Problem: which of 12 antimony-doped crystals that contain arsenic has a change in volume per atom of 1.0 %, within 0.1 %? The change in volume per atom is calculated with PBEsol in GPAW, one candidate at a time.

Previous calculations provide the distance to the site's neighbours of all candidates. They are collected in the following table.

| candidate | crystal structure | defect | mean distance to neighbours (Å) |
|---|---|---|---|
| Ca3VAs2C | P-6m2 | Sb-doped, cell of 28 atoms | 2.533 |
| Al4As3P | Amm2 | Sb-doped, cell of 32 atoms | 2.594 |
| Ga5BAs6 | Pmm2 | Sb-doped, cell of 24 atoms | 2.579 |
| RbZn4As3 | P4/mmm | Sb-doped, cell of 32 atoms | 2.734 |
| GaAlAs2 | R3m | Sb-doped, cell of 28 atoms | 2.605 |
| YAs | rock salt | Sb-doped, cell of 32 atoms | 2.963 |
| GaAs | zinc blende | Sb-doped, cell of 32 atoms | 2.597 |
| AlAs | wurtzite | Sb-doped, cell of 48 atoms | 2.610 |
| Al4AsP3 | R3m | Sb-doped, cell of 32 atoms | 2.561 |
| BAs | zinc blende | Sb-doped, cell of 32 atoms | 2.202 |
| Al5GaAs6 | Pmm2 | Sb-doped, cell of 24 atoms | 2.602 |
| Al5AsP4 | I-4m2 | Sb-doped, cell of 30 atoms | 2.591 |

The choice is guided by earlier results for antimony-doped crystals that contain arsenic: in these, a larger distance to the site's neighbours mostly comes with a smaller change in volume per atom.

We start with Sb-doped GaAlAs2. The result is 1.6 %. Too high. Next is a crystal with a larger distance to the site's neighbours, namely Sb-doped AlAs (2.610 Å), which gives 1.0 %. This is the crystal that was looked for. The search took two runs.